Which of 13 crystals that contain platinum has a Debye temperature of 309.5 K within 7.0 K? Candidates are calculated one at a time with LDA in the unnamed plane-wave code. For each candidate, volume per atom is already available from earlier calculations:

| candidate | structure | volume per atom (Å³) |
|---|---|---|
| PdPt3Te5Se3 | R3 | 21.6 |
| NbPt3 | Cu3Au type | 15.1 |
| FeNiPt2 | P4/mmm | 12.8 |
| CoNiPt4 | P4/nmm | 13.3 |
| Cr2Pd3Pt3 | Fmmm | 13.8 |
| CoPt7 | Fm-3m | 14.3 |
| PdPt3Se8 | R-3 | 18.9 |
| VPt3 | Cu3Au type | 14.2 |
| Mn4Co3Pt | P4/mmm | 11.5 |
| Cr2Pd5Pt | I4/mmm | 13.7 |
| TiPt3 | Cu3Au type | 14.5 |
| LiPt7 | Fm-3m | 14.3 |
| PdPt3Te8 | R-3 | 23.3 |

Among crystals that contain platinum, volume per atom and Debye temperature mostly move in opposite directions in earlier results: a larger volume per atom goes with a lower Debye temperature. The search uses this. First run: Mn4Co3Pt, giving 417.5 K. To bring the value down, a crystal with a larger volume per atom is taken: PdPt3Se8, at 18.9 Å³. Its result is 247.5 K. From a straight line through the two latest results, the target corresponds to a volume per atom of about 16.2 Å³. The next candidate is NbPt3, at 15.1 Å³, with a result of 305.2 K. This crystal satisfies the requirement, so no further candidates are checked. Total: three runs.